Strain along [001] under uniaxial stress required for a target transverse strain of TiPd (Pmma)

The strain along [001] under uniaxial stress is sought at which TiPd (Pmma) has a transverse strain of -0.162 % within 0.030 %. Each run is a MACE-MPA-0 calculation in MACE 0.3.16. Calculations are available only at -1, -0.5, +0.5 and +1 %.

The search begins at -0.5 %, giving 0.171 %.

The current value is too high. It is known that a crystal that is stretched in one direction usually shrinks across it, so the search moves to +0.5 % and obtains -0.169 %.

This meets the target within the tolerance, and no further runs are needed.

Interpolated between runs, -0.162 % corresponds to about +0.479 %.